### Strain along [001] under uniaxial stress as a control on the Fermi velocity of Al2CoCu (P4/mmm)

The aim is to find the strain along [001] under uniaxial stress at which Al2CoCu (P4/mmm) attains a Fermi velocity of 5.94 ×10⁵ m/s, to within 0.03 ×10⁵ m/s. Calculations with PBE in VASP provide the answer. Only the settings -3, -1.5, 0, +1.5 and +3 % enter the calculations, so the answer must come from among them.

We begin at 0 % and obtain 5.69 ×10⁵ m/s.

The value lies below the target. One run alone does not reveal the direction, so we try -1.5 % next and obtain 5.80 ×10⁵ m/s.

Drawing a straight line through the two latest results puts the target near -3.4 %. At -3 %, the closest setting on offer, the result is 5.94 ×10⁵ m/s.

With this result inside the tolerance, the search concludes.